Task: among 9 crystals of space group Cm, find one whose effective electron mass is 0.332 mₑ, within 0.010 mₑ. Candidates are computed one after another. We use PW91 in GPAW 26.7.0. The structures used here come from a relaxation with r2SCAN. From earlier calculations we have the following minimum direct gaps.

| candidate | minimum direct gap (eV) |
|---|---|
| CaMg2CdS4 | 2.57 |
| Mg4TeSeS2 | 2.02 |
| CaMg2CdSe4 | 1.97 |
| Cd4TeSeS2 | 0.40 |
| Zn4TeSeS2 | 0.91 |
| Y2ScInN4 | 1.35 |
| CaMg2CdO4 | 2.01 |
| CaMg2CdTe4 | 1.78 |
| ScAlN2 | 2.65 |

We limit the rule to crystals of space group Cm. For these, earlier results show that a larger minimum direct gap mostly means a larger effective electron mass. The next candidate is chosen accordingly.

The first candidate is Zn4TeSeS2. Its effective electron mass comes out as 0.130 mₑ.

Too low. The next candidate needs a larger minimum direct gap. We take CaMg2CdTe4, at 1.78 eV. The result is 0.184 mₑ.

This is too low. So a crystal with a larger minimum direct gap comes next. That is CaMg2CdO4, with a minimum direct gap of 2.01 eV. It gives 0.329 mₑ.

This matches the target of 0.332 mₑ. The crystal sought is found after three runs.